At which share of Ti replaced by Zr does the volume per atom of TiNiGe (half-Heusler) come to 16.76 Å³, within 0.10 Å³? Calculations with r2SCAN, run in the unnamed code, are used to settle this. Calculations are limited to a fixed set of settings, namely 0, 25, 50, 75 and 100 %.

A first calculation at 25 % yields 15.30 Å³. This is too low, and a single run does not show which way the setting should move, so a second run follows at 75 %. It gives 16.28 Å³. From the last two points, a linear estimate places the target at roughly 99 %. The run at 100 %, the closest setting on offer, returns 16.74 Å³. Since the result falls inside the tolerance, the search is complete after three runs.